## Finding a crystal with a chosen minimum direct gap among crystals that contain indium

Here 9 crystals that contain indium are checked one at a time for a minimum direct gap of 2.642 eV, to within 0.080 eV, using revPBE+D3(BJ) in CP2K 2026.2.

For reference, the table below gives the volume per atom of the candidates, taken from earlier calculations.

| candidate | structure | volume per atom (Å³) |
|---|---|---|
| AlInO3 | R32 | 10.720 |
| GaInP2 | P-4m2 | 22.517 |
| AlInAsP | P3m1 | 23.655 |
| Al2GaInO6 | R3 | 9.906 |
| Ga4InP5 | I-4m2 | 20.919 |
| In2S3 | R-3c | 21.925 |
| Ga4InN5 | I-4m2 | 12.320 |
| Al2InSb2As | P3m1 | 28.276 |
| AlInO3 | P6_3/mmc | 11.007 |

In earlier results for crystals that contain indium, the minimum direct gap was mostly smaller where the volume per atom was larger. This helps decide which candidate to try.

For Al2InSb2As, the first candidate, the calculation gives 0.477 eV. The result is too low. We move to Ga4InN5, whose volume per atom is smaller at 12.320 Å³, and get 0.988 eV. The value falls short, so we pick Al2GaInO6, with a smaller volume per atom of 9.906 Å³. Its result is 3.289 eV. Drawing a straight line through the last two results, the target should lie near a volume per atom of 10.585 Å³. The closest remaining candidate is AlInO3 (R32) (10.720 Å³), which gave 2.689 eV. This is the one. No further candidates are needed.